Finding a crystal with a given effective electron mass among crystals of space group R32

The target is an effective electron mass of 0.431 mₑ, with a tolerance of 0.010 mₑ. There are 10 crystals of space group R32 to choose from. We calculate them one at a time, with PBE in ABINIT 10.8.3.

Here is a table of the band gap for all candidates. The values come from earlier calculations.

```
candidate   band gap (eV)
Ga3InB4O12            2.4
BaSc2B2O7             4.3
LuGaO3                2.8
GaInO3                1.4
ScGaO3                3.7
LuInO3                2.2
KBe2BO3F2             6.1
BaAl2B2O7             4.7
AlInO3                2.3
ScInO3                2.8
```

Here is a useful pattern from earlier results. Among crystals of space group R32, the effective electron mass is mostly larger when the band gap is larger. This guides the search.

We start with LuInO3. The calculation gives 0.277 mₑ. The target is higher than this. We move to a crystal with a larger band gap. That is ScGaO3, at 3.7 eV. The result is 0.428 mₑ. That is a match. The crystal meets the target of 0.431 mₑ, and the search ends after two runs.